The target is a volume per atom of 25.754 Å³ for Ga4Sb3P (P-43m), to within 0.040 Å³. Runs with HISS in the unnamed plane-wave code at different values of the strain along [111] under uniaxial stress are used to locate it. Only the settings -4.5, -3, -1.5 and 0 % were available for the runs.

At −4.5 %, the starting point, the result is 25.309 Å³. With the value too low, the choice of the next setting follows from the fact that stretching a crystal usually gives it more volume. Accordingly, −3 % is tried next, and it yields 25.541 Å³.

A straight line through the last two runs reaches the target at about −1.6 %. The nearest available setting is −1.5 %, which gives 25.781 Å³. The result is close enough to the target of 25.754 Å³, and the search stops after three runs.